This search targets a mean nearest-neighbour distance of 2.4724 Å (within 0.0010 Å) for Ge3Sn (P2_1/m) by varying the biaxial strain in the (001) plane. All runs use LDA in CP2K. Only the settings -0.8, 0, +0.8 and +1.6 % could be computed, so the answer has to be chosen from among them.

I start at +1.6 % and obtain 2.5005 Å. At this point my result was too high. It is known that stretching a crystal usually moves its atoms apart, so the next setting I chose was 0 %, and it yielded 2.4827 Å. A linear estimate from the last two points gives about -0.93 %. I therefore run at -0.8 %, the nearest available setting, and get 2.4718 Å. The result agrees with 2.4724 Å within the tolerance, which concluded the search. In total I made three runs.

The following table collects these runs in the order I made them.

| strain (%) | mean nearest-neighbour distance (Å) |
|---|---|
| 1.6 | 2.5005 |
| 0 | 2.4827 |
| -0.8 | 2.4718 |